## How we picked a crystal by its band gap from crystals that contain sulfur

The search ran over 11 crystals that contain sulfur, looking for a band gap of 0.74 eV within 0.10 eV. Candidates were calculated one after another with r2SCAN+D4 in VASP. We did not relax the structures in these runs. That had been done beforehand with PBEsol. This was the mean atomic mass we already knew for each candidate:

| candidate | mean atomic mass (u) |
|---|---|
| K5Na3S4 (P-43m) | 32.7 |
| InS (Pnnm) | 73.4 |
| Hg4TeS3 (P-4m2) | 128.3 |
| MgHg2SeS2 (P3m1) | 94.8 |
| MgCd2TeS2 (P3m1) | 73.5 |
| AlGaIn2S6 (P-6m2) | 51.9 |
| K3Na5S4 (P-43m) | 30.0 |
| Ag3SbS3 (R3c) | 77.4 |
| NaLi2S3 (Amm2) | 22.2 |
| Al2S3 (R-3c) | 30.0 |
| AlInS3 (R32) | 47.6 |

The choice was guided by earlier results for crystals that contain sulfur, where those with a higher mean atomic mass mostly had a smaller band gap. The first candidate was MgHg2SeS2, and its band gap came out as 0.25 eV. To bring the value up, the next pick had a lower mean atomic mass. It was Ag3SbS3, whose mean atomic mass was 77.4 u, and the result was 0.69 eV. So this was the crystal we had been looking for.